A screen of crystals that contain barium by longitudinal speed of sound

The candidates are 13 crystals that contain barium, and the target is a longitudinal speed of sound of 5.145 km/s, within 0.090 km/s. Calculations with SevenNet-0 in SevenNet 0.13.0 treat them one at a time.

Values of the volume per atom, known from earlier calculations, are given for each candidate in the table below.

| candidate | structure | volume per atom (Å³) |
|---|---|---|
| Ba2ZrHfSO5 | Imma | 16.756 |
| Ba3Ru2O7 | I4/mmm | 14.971 |
| Ba2RuSnO6 | P4/mmm | 14.152 |
| Ba2LaVO6 | C2/m | 15.620 |
| Ba2LiGaO4 | P4/mmm | 16.505 |
| BaSrHfTiO6 | F-43m | 13.567 |
| BaCuAgO2 | C2/c | 18.354 |
| BaCuF3 | cubic perovskite | 15.442 |
| BaSrRu2O6 | Fm-3m | 13.042 |
| Ba3VGa3Si2O14 | P321 | 14.342 |
| BaCaSn2O6 | Amm2 | 14.091 |
| BaSr2Hf3O9 | P4/mmm | 14.409 |
| BaSnSO2 | P4/mmm | 18.395 |

Among crystals that contain barium, a larger volume per atom mostly goes with a lower longitudinal speed of sound, according to earlier results. The search uses this trend to pick the next candidate. First, BaSrHfTiO6 is calculated, giving a longitudinal speed of sound of 6.598 km/s. The next candidate, Ba2LiGaO4, has a larger volume per atom of 16.505 Å³, chosen because the last result was too high. Its result is 4.768 km/s. A straight line through the last two results puts the target at a volume per atom of about 15.900 Å³. Of the remaining candidates, Ba2LaVO6 comes nearest with 15.620 Å³ and gives 5.097 km/s. The search therefore ends here, with this crystal as the one sought.